We look among 9 crystals of space group Pm for one with a transverse speed of sound of 3.3 km/s, within 0.1 km/s. The transverse speed of sound is calculated for one candidate at a time, with MACE-MPA-0 in MACE. Known values of volume per atom from earlier calculations:

| candidate | volume per atom (Å³) |
|---|---|
| Al2Ni2Cu3Ag3 | 14.3 |
| ScAl2InCd2O8 | 12.4 |
| Co2Ni2Si3Ge | 12.2 |
| AlGaIn4Sb6 | 33.9 |
| Pd3PtSi4 | 14.8 |
| SiGe2SnO8 | 10.0 |
| CoNi3Si3Ge | 12.3 |
| GaInB2N4 | 10.9 |
| TiSi2GeO8 | 9.1 |

The choice follows a trend from earlier results for crystals of space group Pm: where the volume per atom is larger, the transverse speed of sound is mostly lower.

The search begins with Co2Ni2Si3Ge, which gives 3.5 km/s. Too high, so a crystal with a larger volume per atom is tried: Al2Ni2Cu3Ag3, at 14.3 Å³, which gives 2.2 km/s. A straight line through the last two results puts the target at a volume per atom of about 12.5 Å³. Of the remaining candidates, ScAl2InCd2O8 comes nearest, at 12.4 Å³. It gives 2.8 km/s. Since this is too low, a crystal with a smaller volume per atom is taken next: CoNi3Si3Ge, with a volume per atom of 12.3 Å³, which gives 3.3 km/s. The tolerance is met. The search is complete after four runs.